# Worked problem: a target Young's modulus among crystals that contain oxygen

From 12 crystals that contain oxygen, find one with a Young's modulus of 245 GPa, to within 8 GPa. Candidates are calculated singly with PET-OMat-S+D3(BJ) in UPET. For each candidate, earlier calculations provide the volume per atom:

```
candidate	volume per atom (Å³)
GeSnO4 (Cmmm)	10.983
Na2SbNO6 (R32)	14.509
Ba4Bi2O (I4/mmm)	37.200
Hf2N2O (I4/mmm)	17.174
Hf3VO8 (Cm)	13.892
Ca6GeO8 (Fm-3m)	13.906
SnO2 (Pa-3)	11.355
LaClO (P4/nmm)	19.232
NaLiAlCoO4 (Cm)	8.732
BaTa2Nb2O11 (R-3m)	17.068
SnO2 (Pbcn)	12.163
CrSbO4 (Cmcm)	12.498
```

Among crystals that contain oxygen, a larger volume per atom has mostly gone with a lower Young's modulus in earlier results, so the search uses this as a guide.

1. Starting with BaTa2Nb2O11, the result is 96 GPa.
2. To bring the value up, NaLiAlCoO4 is taken next, since its volume per atom is smaller (8.732 Å³). The result is 238 GPa.

Since this result meets the target within the tolerance, this crystal is the answer.